A search over the biaxial strain in the (0001) plane for a chosen volume per atom of La2PN (R-3m)

This search aims to find the biaxial strain in the (0001) plane at which La2PN (R-3m) attains a volume per atom of 22.541 Å³, to within 0.030 Å³, using PBE calculations in the unnamed plane-wave code. Runs were possible at -1, -0.5, 0, +0.5 and +1 % and at no other settings, which limits the question to these points.

The search opens with a run at -0.5 %, which gives 22.694 Å³.

The value so far was too high. Because stretching a crystal usually gives it more volume, the next run used -1 %, which gave 22.553 Å³.

The value is therefore acceptable, and the search concludes after two runs in total.